**Finding a crystal of the right electron affinity among sheets that contain bromine**

Which of the 11 sheets that contain bromine has an electron affinity of 3.2 eV, within 0.1 eV? We calculate the electron affinity of one candidate after another with PBE+D3(BJ) in the unnamed code. The following table gives the band gap of every candidate, as found in earlier calculations.

| candidate | form | band gap (eV) |
|---|---|---|
| CdBr2 | turned 180°, Br over a deeper Br | 3.063 |
| AuBr | 3 layers | 1.603 |
| NaLiNb2Br12 | single layer | 1.485 |
| Nb2SeS3Br4 | 3 layers | 1.167 |
| CaHBr | 2 layers | 4.165 |
| HfBrN | 3 layers | 2.112 |
| LiBiBr2Cl2 | 3 layers | 2.655 |
| AlBr3 | 3 layers | 3.710 |
| CaCdBr4 | 2 layers | 3.246 |
| CrBr2 | 2 layers | 0.339 |
| IrBr3 | single layer | 1.779 |

Earlier results for sheets that contain bromine show that those with a larger band gap mostly have a smaller electron affinity, and we use this to guide the choice of the next candidate.

1. We start with IrBr3 and obtain an electron affinity of 3.9 eV.
2. That is too high, so the next candidate should have a larger band gap: CdBr2, with 3.063 eV, which gives 4.1 eV.
3. The result for CdBr2 moved away from the target, against the rule of thumb, so the band gap is not all that counts. The search continues nonetheless. Since the result is above the target, we turn to a crystal with a larger band gap, namely CaHBr (4.165 eV). It gives 2.7 eV.
4. Taking the last two results as points on a straight line places the target at a band gap near 3.771 eV. With 3.710 eV, AlBr3 is the nearest remaining candidate. It gives 3.2 eV.

This is the crystal we were looking for, so the search ends here after four runs.